The biaxial strain in the (010) plane at which the strain normal to the plane of Co2Ge (Pnma) reaches −1.7 % within 0.2 % is sought. It is determined by PBEsol calculations with GPAW. Results can be obtained at -2, -1, +1 and +2 % and at no intermediate or additional settings.

Starting at +1 %, the result is −0.9 %. It is known that a crystal that is stretched in a plane usually gets thinner across it. With the current value too high, +2 % was therefore chosen next, and −1.8 % was obtained. This result lies within the tolerance of the target value, so no further runs were made. Interpolating between the runs, a value of exactly −1.7 % is expected at about +1.89 %.